This memo records a search for the biaxial strain in the (010) plane at which Zr2HfTa3N6 (Pmm2) reaches a volume per atom of 11.44 Å³, give or take 0.02 Å³. All runs use PET-MAD-S 1.6 in UPET. I can run the calculation at -1, -0.5, 0, +0.5 and +1 % and at no other setting.

My first setting was 0 %, which gives 11.35 Å³. It is known that stretching a crystal usually gives it more volume. The value I have is too low, so I stepped to +1 % on the appropriate side and obtained 11.53 Å³. A straight line through the last two runs reaches the target at about +0.50 %. The nearest available setting is +0.5 %, which gives 11.44 Å³. The result is within tolerance of the target, so no further runs are needed. Total: three runs.

Below is a summary of each run mentioned so far, kept in the order they were made.

| strain (%) | volume per atom (Å³) |
|---|---|
| 0 | 11.35 |
| 1 | 11.53 |
| 0.5 | 11.44 |